At which biaxial strain in the (001) plane does the volume per atom of Ni3PtSi2Ge2 (Pm) equal 13.601 Å³, within 0.030 Å³? PBEsol calculations in VASP 6.6.1 are used to answer this. Runs are available at 0, +1.5, +3 and +4.5 % and at no intermediate or further settings.

Starting at 0 %, the calculated value is 13.269 Å³.

It is known that stretching a crystal usually gives it more volume. With the current value too low, this points to +3 % as the next setting. The run gave 13.620 Å³.

This is within the tolerance, so the search ends after two runs.